Among 9 crystals that contain potassium, one is sought whose minimum direct gap equals 1.40 eV within 0.20 eV. The candidates are calculated one after the other with HSE06@PBE in GPAW. The structures entering these calculations were taken from an earlier relaxation with r2SCAN. For each candidate, the already known mean atomic mass is listed below.

```
candidate   structure  mean atomic mass (u)
KTaO3           Fd-3m                    54
KSrCO3F         P-6m2                    29
K2Zn6O7      P4_2/mnm                    39
K2AgSbCl6       Fm-3m                    52
K4CdAsP           R3m                    54
KBe2BBr2O3        R32                    31
KMgCO3F         P-6m2                    20
KClF4          I4/mcm                    25
KHgSe            C2/m                   106
```

The choice is guided by earlier results for crystals that contain potassium: where the mean atomic mass is higher, the minimum direct gap mostly takes a smaller value.

Starting with K2Zn6O7, the calculated minimum direct gap is 2.57 eV. As the value exceeds the target, the next candidate should have a higher mean atomic mass. This is K4CdAsP, at 54 u, which gives 1.40 eV. As this agrees with the target value of 1.40 eV within the tolerance, this crystal is the one sought.